## Screening crystals of three elements for a required transverse speed of sound

We look among 12 crystals of three elements for one with a transverse speed of sound of 2.67 km/s, to within 0.07 km/s. Each candidate is calculated separately with PET-OMat-S in UPET. The mean atomic mass is already known for every candidate and is listed below.

| candidate | structure | mean atomic mass (u) |
|---|---|---|
| InBSb2 | P-4m2 | 92.29 |
| Ag12Sn3Sb | Fmm2 | 110.77 |
| VMoB2 | Amm2 | 42.13 |
| In4NiCu | P4/mmm | 96.92 |
| TiAlRu6 | Pmm2 | 85.16 |
| ZrCoH2 | Cmmm | 38.04 |
| Co2PdPt | Pmmm | 104.84 |
| NaAgCl2 | R-3m | 50.44 |
| HfTiC | R3m | 79.46 |
| GeSnO4 | F-43m | 42.56 |
| HfMn6Ga6 | P6/mmm | 71.27 |
| K2SnI6 | P2_1/c | 106.48 |

For crystals of three elements, previous results indicate that the transverse speed of sound mostly falls as the mean atomic mass rises: a higher mean atomic mass tends to mean a lower transverse speed of sound. The choice of candidate follows this trend. The calculation for TiAlRu6, our first candidate, returns 2.29 km/s. Too low. We move to a crystal with a lower mean atomic mass, namely HfTiC (79.46 u), which gives 2.67 km/s. This crystal meets the target of 2.67 km/s within the tolerance, so it is the one we were looking for, found after two runs.